A target minimum direct gap among crystals of four elements

This search covers 8 crystals of four elements. The goal is a minimum direct gap of 1.67 eV, within 0.09 eV. Each candidate is calculated in turn with HSE06 in the unnamed plane-wave code. The table below lists the volume per atom of each candidate. These values come from earlier calculations.

```json
[
  {"candidate": "MgCu2GeTe4 (I-42m)", "volume per atom (Å³)": 28.7},
  {"candidate": "In4GeSb2Se (I-42m)", "volume per atom (Å³)": 32.3},
  {"candidate": "MgCdPb2N4 (I-4)", "volume per atom (Å³)": 15.8},
  {"candidate": "Al5Ga3Sb4As4 (Cm)", "volume per atom (Å³)": 26.6},
  {"candidate": "GaInCu2S4 (I-4)", "volume per atom (Å³)": 20.2},
  {"candidate": "LiAgB2Se4 (I-4)", "volume per atom (Å³)": 18.4},
  {"candidate": "AlGaAu2O4 (R-3m)", "volume per atom (Å³)": 11.6},
  {"candidate": "ZnCdSi2As4 (I-4)", "volume per atom (Å³)": 22.8}
]
```

Among crystals of four elements, a larger volume per atom usually goes with a smaller minimum direct gap. The search uses this to pick the next candidate.

Candidate one is AlGaAu2O4. Its calculated minimum direct gap is 2.62 eV. The result is above the target. The next candidate should have a larger volume per atom. That is LiAgB2Se4, at 18.4 Å³, which gives 2.93 eV. LiAgB2Se4 did not follow the tendency. Its result is further from the target. The volume per atom is not the whole story, and the search goes on. Since the result is above the target, we pick Al5Ga3Sb4As4 with its larger volume per atom of 26.6 Å³. That gives 0.72 eV. From a straight line through the last two results, the volume per atom should be about 23.1 Å³. ZnCdSi2As4, with 22.8 Å³, is the nearest one left. It gives 1.66 eV. This crystal is the one that was searched for.